For GaIn2Sb3 (Cc), we search for the share of In replaced by Al at which the formation energy equals -0.103 eV/atom within 0.002 eV/atom. All runs use PET-OMAD-S in UPET. Only 0, 25, 50, 75 and 100 % are available as settings for the runs.

We start at 50 % and obtain -0.096 eV/atom. The value is too high. A single run cannot show the direction, so a second run at 25 % follows and gives -0.088 eV/atom. The last two runs, joined by a straight line, reach the target near 72 %. The run at 75 %, the nearest setting, returns -0.104 eV/atom. That is close enough to the target -0.103 eV/atom, and the search ends. It takes three runs in total.

All runs from the steps above appear below, in the order of calculation.

| share replaced (%) | formation energy (eV/atom) |
|---|---|
| 50 | -0.096 |
| 25 | -0.088 |
| 75 | -0.104 |